Among 17 crystals that contain nickel, I want one whose volume per atom is 15.0 Å³, within 0.2 Å³. I run PBE+U in VASP, one candidate after another. Known mean atomic mass for all candidates:

```
candidate    structure  mean atomic mass (u)
Sr4NiCuO6         Cmcm                 47.39
CaNiSnO4          Pnma                 40.21
NiAgP2O7            Cc                 30.95
NbNiO3              P1                 39.92
Ni9Cu3O16        P-4m2                 34.82
NaNiAsO4           R-3                 31.51
YNiF6         P4_2/mcm                 32.70
Na3TlNi4F12       Amm2                 36.80
NiCu2As2O7        C2/c                 37.30
Ni7SbO12            Cm                 36.23
AlTl2NiF7         Imma                 57.04
Mn3NiAs2O9          C2                 34.49
V2Ni2AgO8       P2_1/c                 35.01
Gd2AlNi7P3       I-4m2                 65.02
Nb2NiPb2O8      P2_1/m                 60.53
TiNiBiO5           P-1                 49.44
Ca2EuZn9Ni6     P6/mmm                 65.15
```

Earlier results for crystals that contain nickel show that those with a higher mean atomic mass mostly have a larger volume per atom. I use this to choose candidates.

First candidate: NiAgP2O7. Result: 13.9 Å³. Too low a result was obtained, and the next candidate, NiCu2As2O7, was picked for its higher mean atomic mass of 37.30 u. Its result is 14.4 Å³. Linear estimate: the target lies near a mean atomic mass of 44.92 u. The closest remaining candidate is Sr4NiCuO6 (47.39 u), which gives 15.1 Å³. This is the crystal I was looking for.